One candidate at a time, PET-MAD-S 1.6 calculations in UPET give the elastic constant C13 of 15 crystals of three elements, until one reaches 32.7 GPa within 4.0 GPa. Earlier calculations provide the mean nearest-neighbour distances below for the candidates.

| candidate | structure | mean nearest-neighbour distance (Å) |
|---|---|---|
| KTlCl2 | P-3m1 | 3.166 |
| Si5Ge2C3 | I-4m2 | 2.015 |
| Zr3HfN4 | R-3m | 2.276 |
| SiGe2Pb | R3m | 2.491 |
| CsRbF2 | R-3m | 2.878 |
| Ba3SeS2 | P-6m2 | 3.223 |
| Cd2AsI | R-3m | 2.888 |
| CdSiPb | P6_3/mmc | 3.003 |
| Al4Sb3As | P-4m2 | 2.609 |
| AlCuAu2 | I-4m2 | 2.710 |
| ZrTaSi2 | R-3m | 2.589 |
| Al5GaSb6 | P31m | 2.671 |
| ZrHf3N4 | I4/mmm | 2.262 |
| Al7CCl12 | R-3 | 2.313 |
| CdRuP2 | R3m | 2.307 |

For crystals of three elements, earlier results show that a larger mean nearest-neighbour distance mostly goes with a lower elastic constant C13, and the choice of candidates follows this.

The elastic constant C13 of CdRuP2, the first candidate, comes out as 54.5 GPa. Since the value exceeds the target, SiGe2Pb follows, with a larger mean nearest-neighbour distance (2.491 Å) and a result of 32.7 GPa. This lies within tolerance, so this crystal is the one sought.